# Matching a target isotopically pure lattice thermal conductivity at 300 K within crystals that contain magnesium

Goal: one of 9 crystals that contain magnesium with an isotopically pure lattice thermal conductivity at 300 K of 30.5 W/(m K), within 1.0 W/(m K). Candidates are calculated singly with PBEsol in VASP. The table gives the Debye temperature of each candidate, taken from earlier calculations.

| candidate | structure | elastic Debye temperature (K) |
|---|---|---|
| MgSiAs2 | I-42d | 319.5 |
| KMgP | P4/nmm | 361.2 |
| MgGa2GeN4 | I-4 | 621.2 |
| Mg2SiO4 | spinel | 905.5 |
| CaMgC2O6 | R-3 | 603.2 |
| Mg2PI | R-3m | 311.4 |
| MgZnAl4O8 | F-43m | 782.7 |
| Mg2SnO4 | spinel | 549.6 |
| Mg3ZnO4 | Cmmm | 765.7 |

Among crystals that contain magnesium, a higher Debye temperature has mostly gone with a higher isotopically pure lattice thermal conductivity at 300 K in earlier results, and this guides my choice.

First I calculate Mg2PI and get 1.7 W/(m K). Since this falls short, the next candidate should have a higher Debye temperature. I choose CaMgC2O6, at 603.2 K, and get 6.9 W/(m K). Too low, so I move to a higher Debye temperature and pick MgZnAl4O8 (782.7 K). The result is 27.3 W/(m K). The result is below the target. Next is Mg2SiO4, with a higher Debye temperature of 905.5 K, which gives 32.1 W/(m K). No untried candidate has a Debye temperature in the window from 782.7 K to 905.5 K, which is where the results and the search rule point. I therefore end the search after four runs. The nearest value came from Mg2SiO4: 32.1 W/(m K).